The aim is to identify, among 12 crystals of space group P6_3/mmc, one with a Young's modulus of 63.8 GPa within 9.0 GPa. The candidates are calculated one after the other with PET-OMat-S in UPET 0.3.1.

For each candidate, the volume per atom has already been calculated. The values are given below.

```
candidate  volume per atom (Å³)
Cr3Sn                     14.16
ScSb                      31.68
InCo2                     14.14
AlInTe3                   32.48
NaNbSe2                   20.94
AlInS3                    21.09
TaN                       10.93
Nb2Al3Ni                  15.01
Ti2GaFe3                  13.23
Zr2VC                     16.29
GaN                       11.62
AlInSe3                   25.01
```

The selection makes use of the observation, from earlier results for crystals of space group P6_3/mmc, that a larger volume per atom is mostly accompanied by a lower Young's modulus.

As the first candidate, NaNbSe2 is taken. Its Young's modulus comes out as 94.9 GPa. To lower the result, a crystal with a larger volume per atom is required, and AlInS3, with 21.09 Å³, is selected. It gives 85.1 GPa. Since the value exceeds the target, a candidate with a larger volume per atom is chosen, namely AlInSe3 (25.01 Å³). The calculation yields 55.2 GPa. The target of 63.8 GPa is met within the tolerance, and the search among the crystals ends here.